Among 12 crystals of space group Pmma that contain oxygen, we seek a shear modulus of 17.9 GPa, allowing a deviation of 4.0 GPa. Calculations with MACE-MPA-0 in MACE 0.3.16 proceed one candidate at a time.

The table below lists the volume per atom for every candidate, taken from earlier calculations.

```
candidate,volume per atom (Å³)
LaGeNO2,12.0
ZnGeSnO4,13.5
MgZnSnO4,12.0
NbAlO4,13.6
ReWO6,14.0
ZnCdGeO4,12.2
Ca2SO,18.6
AlHgNO,16.1
CaPbO2,17.1
BaCuO2,16.3
NbVO4,18.7
SrCaGe2O6,11.2
```

The choice of the next candidate follows a trend seen in earlier results for crystals of space group Pmma that contain oxygen: a larger volume per atom mostly comes with a lower shear modulus.

The first candidate is CaPbO2, and its shear modulus comes out as 23.9 GPa. Since the result exceeds the target, the next candidate has a larger volume per atom. We take Ca2SO (18.6 Å³) and find 31.2 GPa. Contrary to the rule of thumb, Ca2SO takes us further from the target. The volume per atom alone does not decide the outcome, and the search goes on. We are above the target and move to NbVO4, whose volume per atom of 18.7 Å³ is larger. This gives 19.2 GPa. This is the crystal the search looks for, and the search ends after three runs.